# Candidates among crystals of the Cu3Au type that contain copper for a specified Fermi velocity

This brief looks among 10 crystals of the Cu3Au type that contain copper for one with a Fermi velocity of 12.3 ×10⁵ m/s, with a tolerance of 0.4 ×10⁵ m/s. Runs use r2SCAN in the unnamed plane-wave code, one candidate at a time.

Known mean nearest-neighbour distances from earlier calculations, one per candidate:

```
candidate  mean nearest-neighbour distance (Å)
TiCu3                                    2.645
CuW3                                     2.757
CoCu3                                    2.538
CuMo3                                    2.740
Al3Cu                                    2.748
GaCu3                                    2.580
CuPt3                                    2.732
Cd3Cu                                    2.959
Cu3Au                                    2.640
FeCu3                                    2.558
```

Within crystals of the Cu3Au type that contain copper, earlier results link a larger mean nearest-neighbour distance to a higher Fermi velocity in most cases. I let this steer the search. The first candidate is GaCu3, and its Fermi velocity comes out as 11.4 ×10⁵ m/s. Below the target, so the next candidate should have a larger mean nearest-neighbour distance. Cu3Au, at 2.640 Å, gives 9.0 ×10⁵ m/s. Cu3Au moved the result further from the target, so the mean nearest-neighbour distance alone is not a reliable guide. Since the value falls short, I move to a larger mean nearest-neighbour distance and choose Al3Cu (2.748 Å). The result is 12.5 ×10⁵ m/s. This crystal meets the target, which ends the search after three runs.